Sought is the crystal among 12 crystals that contain sulfur with a band gap of 2.52 eV, within 0.10 eV. The band gap is calculated one candidate at a time with PBEsol+D3(BJ) in the unnamed code. The candidates are listed with their known mean atomic mass.

```
candidate	structure	mean atomic mass (u)
Li2S	antifluorite	15.31
CuInS2	chalcopyrite	60.62
WS2	R3m	82.65
PbS	R3m	119.63
BaS3	P-42_1m	58.38
Rb2S	antifluorite	67.67
K2S	antifluorite	36.75
ZrS	rock salt	61.64
MoS2	R-3m	53.36
HfS2	CdI2 type	80.87
MoS2	R3m	53.36
Na2S	antifluorite	26.01
```

The choice is guided by a trend seen in earlier results for crystals that contain sulfur: as the mean atomic mass rises, the band gap mostly falls. The search starts with MoS2 (R3m), for which 0.55 eV is obtained. Too low. A lower mean atomic mass is chosen next, that of Li2S (15.31 u), which yields 3.15 eV. A linear estimate from the last two results places the target near a mean atomic mass of 24.53 u. The closest remaining candidate, Na2S at 26.01 u, yields 2.62 eV. The crystal sought is thus identified after three runs.